The question is at which strain along [010] under uniaxial stress the volume per atom of WMoN2 (Imm2) reaches 10.40 Å³, within 0.01 Å³. I answered it with PBE calculations in VASP 6.6.1. The choice is limited to -2.4, -1.2, 0, +1.2 and +2.4 %, so any answer has to be one of those.

The run at 0 % is the starting point, and it yields 10.30 Å³. The value so far is too low. Since stretching a crystal usually gives it more volume, the next setting to try is +2.4 %, and that gives 10.40 Å³. That meets the target within the tolerance, and the search ends here.